## Finding a crystal with the wanted maximum atomic spin moment among crystals of two elements

We search 9 crystals of two elements for one with a maximum atomic spin moment of 1.875 μB, within 0.040 μB, and calculate each candidate in turn with PBE+D3(BJ) in the unnamed code. We start from the density of states near the Fermi level of each candidate, which earlier calculations provide. These values appear in the table below.

| candidate | DOS within 0.2 eV of the Fermi level (states/eV per atom) |
|---|---|
| FeSe2 (CdI2 type) | 1.0 |
| TiBr3 (R-3) | 0.7 |
| CoS (P4/nmm) | 0.8 |
| FeSe2 (P6_3/mmc) | 0.5 |
| VS2 (Imma) | 0.3 |
| TiCl3 (R-3) | 0.7 |
| MnS (P4/nmm) | 0.6 |
| CuCl2 (CdI2 type) | 1.2 |
| AgRu3 (Cu3Au type) | 1.4 |

We choose candidates using a trend from earlier results for crystals of two elements: where the density of states near the Fermi level is higher, the maximum atomic spin moment is mostly smaller. We start with CuCl2, which gives 0.526 μB. This is too low, so we move to a crystal with a lower density of states near the Fermi level: FeSe2 (P6_3/mmc), with 0.5 states/eV per atom. It gives 1.873 μB. That makes this crystal the one we want, and we stop here.